# Finding the biaxial strain in the (001) plane at which Li4AlGa3O8 (P1) reaches the wanted density

Goal: the biaxial strain in the (001) plane at which the density of Li4AlGa3O8 (P1) reaches 3.918 g/cm³, within 0.010 g/cm³. Calculations with r2SCAN in VASP answer this. At present, runs can be done only at -2.4, -1.2, 0, +1.2 and +2.4 %.

The first result, at 0 %, is 3.845 g/cm³. So far the result is too low, and stretching a crystal usually lowers its density. The search therefore moves to -1.2 %, giving 3.897 g/cm³.

Still short of the target after a step in the right direction. The next run, at -2.4 %, gives 3.947 g/cm³. Outcome: no suitable setting. The results for the neighbours -2.4 % and -1.2 % enclose 3.918 g/cm³, both outside the tolerance. -1.2 % is closest, giving 3.897 g/cm³. The line through both results meets the target at roughly -1.7 %.